Which share of Ge replaced by Sn gives Ge (diamond) a volume per atom of 26.5 Å³, within 0.6 Å³? Calculations with PBE in VASP 6.6.1 will tell us. The runs available to us cover 0, 25, 62.5, 75 and 100 %, and nothing in between.

First we try 0 %, which gives 23.9 Å³. Because the first run used an extreme setting and undershot, every remaining candidate lies on the same side. Next up is 25 %, and it comes out at 26.9 Å³. That is within the tolerance, so we stop.